### Biaxial strain in the (001) plane as a route to a target mean nearest-neighbour distance in YMn2O4 (C2/c)

Calculations with SevenNet-0 in SevenNet are used to find at which biaxial strain in the (001) plane the mean nearest-neighbour distance of YMn2O4 (C2/c) comes to 2.0658 Å, within 0.0010 Å. Runs could be performed at -1, 0, +1 and +2 % and at no other settings.

Starting at +1 %, the value obtained is 2.0560 Å. Here the value was too low, and stretching a crystal usually moves its atoms apart. The next setting chosen on that basis was +2 %, giving 2.0654 Å. The result falls within the tolerance, which concluded the search.